For Nb (bcc), the task is to find the pressure at which the density comes to 9.46 g/cm³, give or take 0.03 g/cm³. The runs were done with PBEsol in VASP. One thing to be aware of is that the setting cannot be varied freely. Runs are possible at 0, 5, 10 and 15 GPa and at no other values.

A first run at 0 GPa gives 8.82 g/cm³. The current result is too low, and pressure raises the density. Putting those two together, the next setting to try was 10 GPa. It gave 9.26 g/cm³. A linear estimate from the last two runs suggests 14.5 GPa. I ran the nearest available setting, 15 GPa, and got 9.47 g/cm³. This result is within the tolerance, which ends the search.